Which of these 9 films with (001) faces that contain fluorine has an ionisation energy of 9.3 eV, within 0.2 eV? We calculate the ionisation energy one candidate at a time with r2SCAN in the unnamed code.

Here is the mean nearest-neighbour distance of every candidate, as found in earlier calculations.

```
candidate         crystal structure                     film  mean nearest-neighbour distance (Å)
NaMgF3(001)                    Pnma                    5.4 Å                                 1.99
LiAgF4(001)                  P2_1/c                    8.1 Å                                 1.85
Li2TiF6(001)               P4_2/mnm                    9.1 Å                                 1.88
RbF(001)                  rock salt                   11.5 Å                                 2.77
Sr2NF(001)                        –   13 Å, F at the surface                                 2.56
SrGeF6(001)                   Fm-3m                   12.6 Å                                 1.87
LiCu2F5(001)                   Cmcm                   14.6 Å                                 1.87
Sr10N5Cl2F3(001)                  –  13 Å, Cl at the surface                                 2.57
Sr10Br2N5F3(001)                  –  13 Å, Br at the surface                                 2.58
```

In earlier results for films with (001) faces that contain fluorine, those with a larger mean nearest-neighbour distance have tended to show a lower ionisation energy, and we use that to choose the next candidate.

We began with Sr10N5Cl2F3(001), whose ionisation energy comes out at 3.3 eV. That is too low, so we moved to a crystal with a smaller mean nearest-neighbour distance: SrGeF6(001), at 1.87 Å. It gives 9.2 eV. With that, we have found the crystal we wanted, and no further candidates need checking.